Problem: find the pressure for which the mean nearest-neighbour distance of SrTiO3 (cubic perovskite) is 2.1067 Å, within 0.0010 Å. Method: calculations with rigid-ion Morse, carried out in LAMMPS 22 Jul 2025. We are restricted to runs at 0, 1.5, 3, 4.5 and 6 GPa.

We start at 0 GPa. The result is 2.1238 Å. The value so far is too high. Since pressure usually brings the atoms closer together, the next setting to try is 3 GPa, which gives 2.1118 Å.

From a straight line through the two latest points, the target should be near 4.3 GPa. At 4.5 GPa, the nearest possible setting, we get 2.1061 Å. No more runs are needed, since this result is within the tolerance of the target.